### Setting the volume per atom of Al2Ga3InN6 (Cm) by adjusting the share of N replaced by As

For Al2Ga3InN6 (Cm), I determine with WC calculations in SIESTA 5.4.2 the share of N replaced by As at which the volume per atom comes to 11.6 Å³ within 0.6 Å³. Calculations were feasible at 0, 33.3, 66.7, 83.3 and 100 % and at no other setting.

A first calculation at 66.7 % results in 19.1 Å³. The value lies above the target. With only one point I cannot tell the direction, so I try 83.3 % next and obtain 21.7 Å³. From a linear estimate based on the last two runs, I expect the target near 19 %. I run the closest available setting, 33.3 %, and obtain 15.1 Å³. A linear estimate from the last two points gives about 7 %. I therefore run at 0 %, the nearest available setting, and get 11.9 Å³. This matches the target of 11.6 Å³ within the tolerance, so I stopped the search after four runs.